Finding the strain along [001] under uniaxial stress at which AlGa2N3 (Immm) reaches a target mean nearest-neighbour distance

Target: a mean nearest-neighbour distance of 2.0715 Å for AlGa2N3 (Immm), within 0.0009 Å. Setting to vary: strain along [001] under uniaxial stress. Each value is calculated with CHGNet 0.3.0 in the chgnet package. Only -1, -0.5, 0, +0.5 and +1 % can be used as settings.

First run: 0 %. Result: 2.0776 Å.
The value is too high. We do not yet know the direction, so we try -1 %. This gives 2.0832 Å.
The last two runs define a straight line. It meets the target at roughly +1.09 %. At +1 %, the nearest setting, we get 2.0657 Å.
The linear estimate from the last two runs is about +0.34 %. We take +0.5 %, the closest available setting. The result is 2.0719 Å.
This meets the target of 2.0715 Å. The search took four runs.